Calculations with PBEsol, performed in GPAW, are used to find the biaxial strain in the (001) plane that brings the strain normal to the plane of Sr2Cu2SiGe (Pmm2) to −1.057 % within 0.200 %. Runs are possible at -2, -1, +1 and +2 % only, and no other settings were considered.

The initial run is performed at −1 % and gives 0.965 %.

The last value was found to be too high. This points to the side of +1 %, because a crystal that is stretched in a plane usually gets thinner across it, and a value of −0.961 % was obtained with that setting. The target value, −1.057 %, is thus reached within the tolerance, and the search was stopped.